To find which of 15 crystals that contain selenium reaches a minimum direct gap of 0.861 eV within 0.040 eV, the candidates are calculated one after another with GPAW 26.7.0 at the HSE06@PBE level. The structures had been optimised beforehand with r2SCAN+rVV10, a different method from that of the present calculations.

The mean atomic mass of every candidate is already known and is listed in the following table.

| candidate | structure | mean atomic mass (u) |
|---|---|---|
| SnSe | Pnma | 98.84 |
| WSe2 | P6_3/mmc | 113.93 |
| W4Te7Se | Cm | 142.29 |
| Ge2SeS | Pm | 64.07 |
| W2Mo2Te5Se3 | P3m1 | 119.54 |
| Pb2SeS | P4/nmm | 131.36 |
| Pb4Te2SeS | Pm | 149.38 |
| W2Mo2Se7S | P3m1 | 95.37 |
| GeSnSeS | P2_1/m | 75.59 |
| CdPbSe2 | Cm | 119.39 |
| Mo4Te4Se3S | Cm | 96.93 |
| Mo4Te7Se | Pm | 113.00 |
| Pb3SeO6 | Cmcm | 79.66 |
| SnSeS | P6_3mc | 76.58 |
| Ge2SeS | Pmn2_1 | 64.07 |

The choice of candidates was guided by earlier results for crystals that contain selenium, in which a higher mean atomic mass is mostly accompanied by a smaller minimum direct gap. The first calculation, for WSe2, returns 1.955 eV. As the result exceeds the target, the search turns to a crystal with a higher mean atomic mass, namely Pb4Te2SeS (149.38 u), and obtains 0.840 eV. This crystal is therefore the one that was sought, and the search ended there.